# Searching crystals that contain yttrium for a target maximum zone-centre phonon frequency without LO shift

We look for a crystal among 12 crystals that contain yttrium whose maximum zone-centre phonon frequency without LO shift is 216.64 cm⁻¹, to within 40.00 cm⁻¹. Candidates are calculated one by one with r2SCAN in the unnamed code.

The table below lists the volume per atom of each candidate, taken from earlier calculations.

```
candidate  structure  volume per atom (Å³)
YNbO4           P2/c                12.217
YB6            Pm-3m                 9.766
Y2CdS4        spinel                25.419
YAl2N3          P3m1                12.801
YScAl2O6        Imm2                 9.806
YPO4        I4_1/amd                11.964
YAg2B2C       I4/mmm                13.732
YAlN2          P-6m2                13.979
LuYF6           P2/m                14.195
Ba2YNbO6       Fm-3m                15.138
YAlO3           R-3c                10.094
LaYSe3          Pnma                28.564
```

In earlier results for crystals that contain yttrium, the maximum zone-centre phonon frequency without LO shift was mostly lower when the volume per atom was larger. The next candidate is chosen with this in mind.

The search begins with YNbO4, and the result is 805.04 cm⁻¹. The value is too high, which points to a larger volume per atom. The next choice, Ba2YNbO6 at 15.138 Å³, yields 808.19 cm⁻¹. Ba2YNbO6 moves the result away from the target, against what its volume per atom would suggest. The search continues with this in mind. Since the result exceeds the target, the next choice is Y2CdS4, whose volume per atom of 25.419 Å³ is larger. It yields 335.34 cm⁻¹. The last two results, joined by a straight line, suggest a volume per atom of about 28.000 Å³. Among those left, LaYSe3 (28.564 Å³) is closest. The result is 209.28 cm⁻¹. This crystal is the one the search was for. It took four runs to find it.